Searching crystals that contain germanium for a target formation energy

Candidates from a set of 12 crystals that contain germanium are calculated one at a time with MACE-MPA-0 in MACE, until one shows a formation energy of -0.56 eV/atom within 0.08 eV/atom.

Earlier calculations provide the mean nearest-neighbour distance for every candidate, as the following table shows.

| candidate | structure | mean nearest-neighbour distance (Å) |
|---|---|---|
| GeSnPb3C3 | Pmm2 | 2.327 |
| Mn2GeB | Pmn2_1 | 2.134 |
| Ge6SnC | Pm | 2.254 |
| Sr2SiGeO6 | Fm-3m | 2.010 |
| GeO2 | P6_3/mmc | 1.733 |
| ZrCoGe2 | P4/nmm | 2.573 |
| GeO2 | R32 | 1.761 |
| Si7Ge | Pm | 2.370 |
| CdGeN2 | R3m | 1.953 |
| HfSi2GePb2N8 | Cm | 1.928 |
| TiGe2SnO6 | P4/mmm | 2.106 |
| Ge2N2O | C2/m | 1.862 |

We rely on earlier results for crystals that contain germanium, in which a larger mean nearest-neighbour distance mostly accompanies a higher formation energy, to select among the candidates.

1. The search begins with GeO2 (P6_3/mmc), which yields -1.69 eV/atom.
2. Since the result is too low, the next candidate has a larger mean nearest-neighbour distance. For Sr2SiGeO6 (2.010 Å), we obtain -2.61 eV/atom.
3. For Sr2SiGeO6, the value departs from the target instead of approaching it, so mean nearest-neighbour distance only partly guides the choice. We proceed with further candidates. To bring the value up, we select ZrCoGe2, whose mean nearest-neighbour distance of 2.573 Å is larger, and obtain -0.54 eV/atom.

This crystal meets the requirement, and no further candidates need checking.